# Tuning the strain normal to the plane of CaZn2 (P6/mmm) by biaxial strain in the (0001) plane

For CaZn2 (P6/mmm), the biaxial strain in the (0001) plane giving a strain normal to the plane of -2.521 %, within 0.300 %, is located through PBE calculations in GPAW. The available settings are limited to -2, -1, +1 and +2 %. No other values can be run.

The first run, at -1 %, gives 1.968 %. A crystal that is stretched in a plane usually gets thinner across it. As the value is too high, +1 % is the next setting to try. It gives -1.565 %. The last two runs, joined by a straight line, meet the target at roughly +1.5 %. The next run is at +2 %: -2.424 %. With this result inside the tolerance, the search ends. It took three runs.